For AlGaO3 (R3), the biaxial strain in the (0001) plane is to be found at which the minimum direct gap comes to 4.024 eV, with a tolerance of 0.030 eV. The runs are done with PBE+D3 in SIESTA. All structures had been relaxed beforehand, with PBEsol. No settings other than 0, +1, +2 and +3 % are accessible for the runs.

A starting run at +3 % yields 3.408 eV. Too low a value was returned by the first run, made at an extreme setting. This left settings on a single side, of which +2 % was taken next. It gave 3.649 eV. Linear estimation from the last two runs points to about +0.4 %, so 0 % is used as the nearest setting. This yields 4.024 eV. The result lies close enough to the target, and no further runs are needed. In total, three runs were made.